Locating a prescribed mean nearest-neighbour distance among crystals that contain selenium

Of 13 crystals that contain selenium, one with a mean nearest-neighbour distance of 2.207 Å, within 0.008 Å, is sought. Each candidate is calculated in turn with PET-OMat-S+D3(BJ) in UPET 0.3.1. Known in advance, the mean atomic mass of every candidate:

<table>
<tr><th>candidate</th><th>structure</th><th>mean atomic mass (u)</th></tr>
<tr><td>GeSnSe3S</td><td>P3m1</td><td>77</td></tr>
<tr><td>WMo2Se3S3</td><td>Cm</td><td>79</td></tr>
<tr><td>PSeS</td><td>C2/m</td><td>47</td></tr>
<tr><td>Mo3TeSe4S</td><td>Cm</td><td>85</td></tr>
<tr><td>SiSe2</td><td>CdI2 type</td><td>62</td></tr>
<tr><td>Al4TeSe2S</td><td>R3m</td><td>53</td></tr>
<tr><td>AlInTeSe</td><td>Pm</td><td>87</td></tr>
<tr><td>HfSn3Se8</td><td>P-3m1</td><td>97</td></tr>
<tr><td>Ga2SeS</td><td>P-3m1</td><td>63</td></tr>
<tr><td>Mg3HgSe4</td><td>P-43m</td><td>74</td></tr>
<tr><td>W4Se3S5</td><td>P1</td><td>94</td></tr>
<tr><td>WMo2Se2S4</td><td>Cm</td><td>74</td></tr>
<tr><td>Zn2CdSe3</td><td>P3m1</td><td>80</td></tr>
</table>

Among crystals that contain selenium, a higher mean atomic mass has mostly gone with a larger mean nearest-neighbour distance in earlier results. The choice of candidate follows this trend. Starting with Ga2SeS, the mean nearest-neighbour distance comes out as 2.412 Å. Too high, so a crystal with a lower mean atomic mass is next: PSeS, with mean atomic mass 47 u. It gives 2.211 Å. The target is 2.207 Å, and this crystal meets it. Total: two runs.